Task: find the share of Cl replaced by Br that brings the lattice parameter c of BeCl2 (Ibam) to 5.53 Å (tolerance 0.02 Å). Method: rev-vdW-DF2, program: VASP. Admissible settings: 0, 25, 50, 75 and 100 %. No intermediate values can be computed.

A first calculation at 25 % returns 5.30 Å.

The value is too low, and the direction is not yet known. A second run at 0 % gives 5.22 Å.

A straight line through the last two runs reaches the target at about 97 %. The nearest available setting is 100 %, which gives 5.54 Å.

This meets the target: at 100 %, the value is 5.54 Å. The search took three runs.

All runs are summarised below, in the order of execution.

```
share replaced (%)  c (Å)
25                   5.30
0                    5.22
100                  5.54
```